Target: a density of 7.895 g/cm³ for ZnBi2O6 (P4_2/mnm), within 0.010 g/cm³, set by biaxial strain in the (001) plane. Runs use LAK in VASP. Settings other than 0, +1, +2 and +3 % are not available.

A first run at 0 % yields 8.085 g/cm³. With the value too high and given that stretching a crystal usually lowers its density, the next run uses +1 %. It gives 7.990 g/cm³. A straight line through the last two runs reaches the target at about +2.0 %. The nearest available setting, +2 %, gives 7.892 g/cm³. The result is within the tolerance, so the search stops here, after three runs.